We sought the biaxial strain in the (11-20) plane at which the minimum direct gap of La2SO2 (P-3m1) reaches 2.91 eV to within 0.02 eV, using PBEsol calculations in VASP. Runs are available at -1.2, 0, +1.2 and +2.4 % and at no other settings.

The first run was performed at 0 % and gave 3.17 eV.

As this exceeds the target and the direction of change was not yet known, we performed a further calculation at +2.4 %, which yielded 2.91 eV. With this value inside the tolerance, the search was concluded.